The workflow calculates the band gap of 13 crystals of two elements, one at a time. It stops when a result lies within 0.100 eV of 2.465 eV. The calculations use PBEsol+D3 in GPAW 26.7.0. Each candidate has a mean nearest-neighbour distance from earlier calculations. These values are collected in the following table.

```
candidate	structure	mean nearest-neighbour distance (Å)
ZnCl2	Pnnm	2.3899
SiS2	Ibam	2.1400
La2O3	P-3m1	2.4121
SnS2	CdI2 type	2.5638
AlSb	NiAs type	2.8298
CuS	P4_2/mmc	2.2527
Bi2S3	R-3m	2.7607
InAs	zinc blende	2.6164
SnSe2	CdI2 type	2.7081
SnO2	rutile	2.0539
InSe	rock salt	2.8806
InTe	rock salt	3.0534
BeSe	NiAs type	2.4235
```

For crystals of two elements, earlier results show a trend. Where the mean nearest-neighbour distance is larger, the band gap is mostly smaller. The choice of candidates follows this trend. The first candidate is InTe. Its band gap comes out as 0.000 eV. The result lies below the target. The search moves to a smaller mean nearest-neighbour distance. The next candidate is BeSe, with 2.4235 Å. It yields 0.444 eV. The value is too low. SiS2 is calculated next, because its mean nearest-neighbour distance of 2.1400 Å is smaller. The result is 2.439 eV. Its result matches the target of 2.465 eV within the tolerance. This crystal is the one sought.